## Target maximum zone-centre phonon frequency without LO shift of ZnGeN2 (R3m): determination of the pressure

Calculations with PBEsol in VASP 6.6.1 determine the pressure at which the maximum zone-centre phonon frequency without LO shift of ZnGeN2 (R3m) comes to 789.60 cm⁻¹, within 3.00 cm⁻¹. The accessible settings are limited to 0, 5, 10 and 15 GPa.

At 0 GPa, the first result is 766.53 cm⁻¹. With the first run at an extreme setting giving too low a value, the search can continue on one side only. It continues with 5 GPa, which gives 790.00 cm⁻¹. The target 789.60 cm⁻¹ is met within the tolerance, which ends the search after two runs.